### Finding the pressure that gives LaYAl2O6 (P4/mmm) a chosen band gap

We want to know at which pressure the band gap of LaYAl2O6 (P4/mmm) reaches 3.18 eV, within 0.01 eV. We answer this with PBEsol calculations in VASP 6.6.1. Runs are available at 0, 5, 10 and 20 GPa and at no other settings.

The search opens with a run at 5 GPa, which gives 3.11 eV. The result is too low, but a single run says nothing about which way to go. A second run at 0 GPa gives 3.09 eV. Fitting a straight line through the last two runs, we expect the target near 22.5 GPa. The closest setting available is 20 GPa, and there the result is 3.18 eV. The result is close enough to the target of 3.18 eV, and no further runs are needed.